The share of Ir replaced by Co is varied until the mean nearest-neighbour distance of Ir (fcc) equals 2.7321 Å to within 0.0100 Å. Each run is a calculation with PBE in VASP. The set of admissible settings is restricted to 0, 50, 75 and 100 %.

A first calculation is carried out at 100 %. It gives 2.4861 Å. At the extreme setting used first, the computed value is too low. The remaining settings lie on a single side, and 50 % is taken next. It gives 2.5962 Å. Moving in the same direction as before, the next run is made at 0 %. It gives 2.7380 Å. At 0 %, the value of 2.7380 Å is sufficiently close to 2.7321 Å. In total, three runs were needed. Interpolation between the calculated points places the exact value of 2.7321 Å at approximately 2.1 %.